The task is to find, among 12 crystals of space group P4/mmm, one whose formation energy is -1.29 eV/atom to within 0.10 eV/atom. Each candidate is calculated in turn with MACE-MPA-0 in MACE 0.3.16.

Earlier calculations give the mean nearest-neighbour distance of each candidate, listed in the table below.

```
candidate   mean nearest-neighbour distance (Å)
Mg5ZnS6                                    2.59
Y2TiAlO6                                   2.03
NaLaTi2Se6                                 2.69
Ba2YTaO6                                   2.24
TiPbTeO2                                   2.38
NbVC2                                      2.17
FeCuPt2                                    2.67
MnFe2Co2Ni                                 2.47
BaSiSO2                                    2.25
BaTaNO2                                    2.25
FeGe2                                      2.47
Ti2Ge3SnO9                                 2.10
```

For crystals of space group P4/mmm, earlier results suggest that the formation energy tends to be higher when the mean nearest-neighbour distance is larger. We let this guide the search. Our first choice is FeGe2, which gives -0.04 eV/atom. This is too high, so we turn to a crystal with a smaller mean nearest-neighbour distance: Ba2YTaO6, with 2.24 Å. It gives -3.18 eV/atom. From a straight line through the last two results we estimate a mean nearest-neighbour distance of 2.38 Å. The nearest candidate left is TiPbTeO2, with 2.38 Å, giving -1.29 eV/atom. That matches the target of -1.29 eV/atom, and the search is complete.